We want to find the share of Ge replaced by Sn that brings the lattice parameter c of SiGe3 (R3m) to 7.853 Å, with a tolerance of 0.050 Å, using SevenNet-l3i5 calculations in SevenNet. The setting cannot be varied freely here, because results can be obtained at 0, 33.3, 66.7, 83.3 and 100 % and at no other values.

A first calculation at 0 % yields 6.935 Å. The first run sat at the very edge of the available settings, and its value came out too low. That leaves only one direction in which to move, so the next run uses 33.3 %. The result is 7.206 Å.

The value moved the right way, though not far enough. A run further on, at 83.3 %, gives 7.657 Å. We are closer but not yet there, so we continue in the same direction to 100 %, where we find 7.849 Å. Since this is close enough to the target of 7.853 Å, no further runs are needed.